Among 14 crystals of space group Pm-3m, which one has a heat capacity at 300 K of 24.92 J/(K·mol of atoms)? The tolerance is 0.20 J/(K·mol of atoms). Candidates are calculated one after another with PBEsol in VASP. The volume per atom of each candidate is known from earlier calculations. The values are listed below.

```
candidate  volume per atom (Å³)
K8Te3Se                   42.35
LaY3Se4                   24.22
Mg8Si3Pb                  22.33
Lu3InN                    19.68
Ti3InN4                   10.21
Y3AlC                     22.64
K8TeSe3                   38.64
CoNi3Si8                  12.81
Ca3SbN                    22.27
Li8TeS3                   16.80
KNa3I4                    35.73
K8Se3S                    35.86
Zr3TiC4                   12.12
Lu3PbC                    21.01
```

Earlier results indicate a rule for crystals of space group Pm-3m. Those with a larger volume per atom mostly show a higher heat capacity at 300 K. The search relies on this rule.

We start with Lu3InN. The calculation gives 23.46 J/(K·mol of atoms).

Too low, so we move to a larger volume per atom. The candidate is LaY3Se4, at 24.22 Å³. The calculation yields 24.91 J/(K·mol of atoms).

This is the crystal that was looked for. No further candidates need to be checked.